Selection among hafnium-doped crystals by maximum gap near the Fermi level

This section searches 12 hafnium-doped crystals for a maximum gap near the Fermi level of 1.50 eV within 0.20 eV, calculating one candidate at a time with HSE06 in the unnamed code. From earlier calculations, the distance to the site's neighbours of the candidates is as follows.

| candidate | crystal structure | defect | mean distance to neighbours (Å) |
|---|---|---|---|
| Ga2O3 | C2/m | Hf-doped, cell of 30 atoms | 2.09 |
| TiO2 | Pnma | Hf-doped, cell of 24 atoms | 2.06 |
| ZnWO4 | P2/c | Hf-doped, cell of 24 atoms | 2.09 |
| Cu2ZnSnS4 | I-42m | Hf-doped, cell of 32 atoms | 2.41 |
| Zr3TiO8 | P-43m | Hf-doped, cell of 48 atoms | 1.99 |
| LaVO4 | P2_1/c | Hf-doped, cell of 24 atoms | 1.98 |
| CaF2 | fluorite | Hf-doped, cell of 24 atoms | 2.35 |
| MgBi2O6 | P4_2/mnm | Hf-doped, cell of 36 atoms | 2.08 |
| TaBiO4 | P-1 | Hf-doped, cell of 24 atoms | 2.09 |
| YP5 | P2_1/m | Hf-doped, cell of 36 atoms | 2.83 |
| Sc2Se3 | R-3 | Hf-doped, cell of 40 atoms | 2.70 |
| Cu2ZnSnSe4 | I-42m | Hf-doped, cell of 40 atoms | 2.53 |

Within hafnium-doped crystals, those with a larger distance to the site's neighbours have in earlier results mostly shown a smaller maximum gap near the Fermi level. The next candidate is chosen with this in mind.

The search begins with Hf-doped CaF2. Its maximum gap near the Fermi level is 8.01 eV. Since the value is too high, the search moves to a larger distance to the site's neighbours and takes Hf-doped YP5 (2.83 Å), which yields 0.64 eV. A straight line through the two latest results reaches the target at a distance to the site's neighbours near 2.77 Å. With 2.70 Å, Hf-doped Sc2Se3 is the nearest remaining candidate and gives 1.12 eV. A linear estimate from the last two results puts the target near a distance to the site's neighbours of 2.60 Å. The closest remaining candidate is Hf-doped Cu2ZnSnSe4, with 2.53 Å, which yields 0.98 eV. The result for Hf-doped Cu2ZnSnSe4 moved away from the target, contrary to the rule of thumb, so the distance to the site's neighbours alone does not determine the outcome. The search continues. Since the value is too low, the search moves to a smaller distance to the site's neighbours and takes Hf-doped Cu2ZnSnS4 (2.41 Å), which yields 1.50 eV. This is the crystal that was looked for, and the search stops here.